For MgS (rock salt), the aim is a minimum direct gap of 7.0 eV, within 0.1 eV, by adjusting the pressure. Each run is calculated with r2SCAN0 in the unnamed code. Before these calculations, the structures were relaxed with PBE. Runs could be performed at 0, 2.5, 5 and 10 GPa and at no other settings.

The initial run at 0 GPa yields 6.0 eV. The first run, at the extreme end of the available settings, gives a value below the target, so only the settings on one side remain. The next is 2.5 GPa, which gives 6.3 eV.

A straight line through the last two runs reaches the target at about 8.3 GPa. The nearest available setting, 10 GPa, gives 7.0 eV. This is close enough to the target, and three runs suffice.

The table below summarizes every run, arranged in the sequence in which it was performed.

```
pressure (GPa)  minimum direct gap (eV)
0                                   6.0
2.5                                 6.3
10                                  7.0
```